A width of the top valence band of 1.38 eV, within 0.01 eV, is targeted for SnO2 (rutile) by varying the isotropic strain. All runs were made in the unnamed code with PBEsol. Apart from -3, -2.4, -1.8, -1.2, -0.6 and 0 %, no settings are accessible to the runs.

The first run, at −2.4 %, gives 1.35 eV.

Because the value lies below the target and the direction is unknown after one run, a run at −1.8 % followed. It gives 1.32 eV.

From a straight line through the two most recent results, the target should be met near −3.00 %. The run was made at −3 %, the nearest possible setting, giving 1.38 eV.

The target of 1.38 eV is thus met within tolerance, and the search stops here.

Each of the runs discussed above is collected in the table that follows, ordered as they were run.

```
strain (%)  top valence band width (eV)
−2.4                               1.35
−1.8                               1.32
−3                                 1.38
```